The aim is to find which of 14 crystals of space group Cmmm that contain silicon has a maximum zone-centre phonon frequency without LO shift of 339.88 cm⁻¹, within 20.00 cm⁻¹. The maximum zone-centre phonon frequency without LO shift is calculated for one candidate at a time with PBEsol in GPAW. For each candidate, the mean nearest-neighbour distance from earlier calculations is given below.

```json
[
  {"candidate": "HfSiO4", "mean nearest-neighbour distance (Å)": 1.85},
  {"candidate": "SiGeO4", "mean nearest-neighbour distance (Å)": 1.82},
  {"candidate": "NbW2MoSi8", "mean nearest-neighbour distance (Å)": 2.61},
  {"candidate": "ZrSiO4", "mean nearest-neighbour distance (Å)": 1.86},
  {"candidate": "TiVSi2", "mean nearest-neighbour distance (Å)": 2.51},
  {"candidate": "HfSi", "mean nearest-neighbour distance (Å)": 2.72},
  {"candidate": "TiSiO4", "mean nearest-neighbour distance (Å)": 1.83},
  {"candidate": "ZrTiSi2", "mean nearest-neighbour distance (Å)": 2.64},
  {"candidate": "TiSi3O8", "mean nearest-neighbour distance (Å)": 1.80},
  {"candidate": "Si3GeO8", "mean nearest-neighbour distance (Å)": 1.79},
  {"candidate": "ZrSi", "mean nearest-neighbour distance (Å)": 2.73},
  {"candidate": "WSiGe", "mean nearest-neighbour distance (Å)": 2.63},
  {"candidate": "HfSi3O8", "mean nearest-neighbour distance (Å)": 1.82},
  {"candidate": "WMoSi4", "mean nearest-neighbour distance (Å)": 2.59}
]
```

The candidates are crystals of space group Cmmm that contain silicon. For such crystals of space group Cmmm that contain silicon, earlier results link a larger mean nearest-neighbour distance with a lower maximum zone-centre phonon frequency without LO shift in most cases. The choice relies on this link.

The first candidate is WSiGe, with a maximum zone-centre phonon frequency without LO shift of 403.23 cm⁻¹.

The value exceeds the target, so the search moves to a larger mean nearest-neighbour distance. ZrSi, at 2.73 Å, gives 331.30 cm⁻¹.

ZrSi meets the target with 331.30 cm⁻¹, after two runs in total.